A crystal with an effective hole mass of 0.190 mₑ, within 0.040 mₑ, was searched for among 8 crystals that contain zinc. To this end, the effective hole mass was computed with GPAW, using PBEsol+D3, for one candidate at a time. All calculations were performed on geometries previously relaxed with r2SCAN.

The minimum direct gap of each candidate, as known from earlier calculations, is listed in the following table.

| candidate | structure | minimum direct gap (eV) |
|---|---|---|
| Zn2PHS5 | P-1 | 2.22 |
| ZnBeSn2As4 | I-4 | 0.36 |
| Zn2CdHgS4 | P3m1 | 0.58 |
| Zn2PHO5 | P-1 | 3.44 |
| Zn3BeS4 | P3m1 | 2.49 |
| Zn5Cd3S8 | P3m1 | 1.12 |
| MgZn3Te2Se2 | P3m1 | 0.40 |
| ZnCdSeS | P3m1 | 0.67 |

The choice of the next candidate was based on earlier results for crystals that contain zinc, according to which a larger minimum direct gap is mostly accompanied by a larger effective hole mass.

For Zn2PHO5, the first candidate, the effective hole mass was calculated as 2.977 mₑ. This result is too high, so a crystal with a smaller minimum direct gap was chosen next: ZnBeSn2As4, whose minimum direct gap is 0.36 eV. It gave 0.073 mₑ. A straight line through the last two results put the target at a minimum direct gap of about 0.48 eV. Of the candidates left, MgZn3Te2Se2 came nearest, at 0.40 eV, and gave 0.248 mₑ. The search did not yield the wanted crystal. According to the rule followed and the results collected, its minimum direct gap should lie between 0.36 eV and 0.40 eV. No candidate that remains untried has a minimum direct gap in this interval. The closest result was obtained for MgZn3Te2Se2, for which 0.248 mₑ was computed.